Which strain along [0001] under uniaxial stress gives SiC (P6_3mc) a volume per atom of 10.12 Å³ within 0.02 Å³? Runs with PET-OMAD-S in UPET answer this. Runs are possible only at -4.5, -3, -1.5 and 0 %.

Run 1 at 0 %: 10.35 Å³. It is known that stretching a crystal usually gives it more volume. With the value too high, this favours −3 %, which gives 10.11 Å³. That matches 10.12 Å³ within tolerance, and the search stops here, after two runs.